### Choosing the pressure for a wanted density of HfNiSi2 (Pmm2)

The density of HfNiSi2 (Pmm2) should come to 8.438 g/cm³, within 0.070 g/cm³. Runs with PET-MAD-S 1.6 in UPET 0.3.1 search for the pressure that gives it. Runs are possible only at 0, 5, 10 and 20 GPa.

At 0 GPa, the first run gives 8.247 g/cm³. The current result is too low. This points to 10 GPa, because pressure raises the density, and the run at 10 GPa gives 8.893 g/cm³.

The linear estimate from the last two runs is about 3.0 GPa, so the next run is at 5 GPa, the nearest setting: 8.601 g/cm³. No setting meets the target 8.438 g/cm³. The neighbouring settings 0 GPa and 5 GPa bracket it without either result falling within tolerance, and 5 GPa comes closest with 8.601 g/cm³. Linear interpolation between them puts the target near 2.7 GPa.

The table lists every run from this page in the order it was made.

| pressure (GPa) | density (g/cm³) |
|---|---|
| 0 | 8.247 |
| 10 | 8.893 |
| 5 | 8.601 |